The goal is a density of states near the Fermi level of 0.869 states/eV per atom, within 0.020 states/eV per atom, among 11 films with (001) faces. We calculate candidates one by one with PBE in CP2K. Earlier calculations give the mean nearest-neighbour distance for every candidate, as the following table shows.

```
candidate        crystal structure                     film  mean nearest-neighbour distance (Å)
NbC(001)                 rock salt                   13.3 Å                               2.1815
LaNiSi2(001)                  Cmcm                    4.1 Å                               2.5072
W2Mo(001)                     Fmmm                   20.2 Å                               2.7117
NbPS(001)                     Immm                   17.8 Å                               2.4703
HfN(001)                 rock salt                    9.1 Å                               2.1902
HfSnSe4(001)                I4_1/a                   13.7 Å                               2.6716
HfNi4Si2Ge(001)                  –  12 Å, Hf at the surface                               2.3282
HfC(001)                 rock salt                   11.6 Å                               2.2753
Ta(001)                        bcc                   10.0 Å                               2.7927
HfNbC2(001)                      –   9 Å, Hf at the surface                               2.2166
Lu2Hf3Ge10(001)                  –   9 Å, Lu at the surface                               2.7050
```

Among films with (001) faces, a larger mean nearest-neighbour distance mostly goes with a higher density of states near the Fermi level, according to earlier results. This guides which candidate we try.

1. First comes Lu2Hf3Ge10(001), with a result of 0.503 states/eV per atom.
2. This is too low, so we move to a crystal with a larger mean nearest-neighbour distance: Ta(001), with 2.7927 Å. It gives 0.857 states/eV per atom.

The search therefore ends with this crystal as the one we are looking for.